Using the unnamed code with r2SCAN, I searched for the strain along [100] under uniaxial stress at which the volume per atom of BeO (P4_2/mnm) comes to 7.275 Å³, within 0.008 Å³. Calculations were possible at 0, +1.5, +3 and +4.5 %, and at no other settings.

The first calculation, at 0 %, gives 7.110 Å³. Stretching a crystal usually gives it more volume. Given that the value is too low, +3 % is the sensible next setting, and it gives 7.218 Å³. A linear estimate gives about +4.6 %. The closest available setting is +4.5 %, with 7.274 Å³. That is within the tolerance, so the search stops here.

All runs described above are collected in the table below, in run order.

```
strain (%)  volume per atom (Å³)
0                          7.110
3                          7.218
4.5                        7.274
```